Here is the question. At which share of Sn replaced by Ge does the lattice parameter a of IrSn2 (fluorite) reach 6.288 Å, within 0.002 Å? We answer it with PET-OMAD-S calculations in UPET. Nothing between the listed points is computed. The available settings are 0, 3.12, 6.25 and 12.5 %.

The first run is at 0 %. It gives 6.337 Å.

With the extreme setting yielding an excessive value in the first run, the remaining candidates all lie on a single side. The subsequent calculation at 3.12 % returns 6.325 Å.

A linear estimate from the last two points puts the target near 12.7 %. We run at 12.5 %, the closest available setting. That gives 6.287 Å.

This meets the target 6.288 Å within the tolerance. No more runs are needed.

All the runs are collected in the table that follows. The order is the order in which they were made.

\begin{tabular}{lr}
\hline
share replaced (\%) & a (Å) \\
\hline
0 & 6.337 \\
3.12 & 6.325 \\
12.5 & 6.287 \\
\hline
\end{tabular}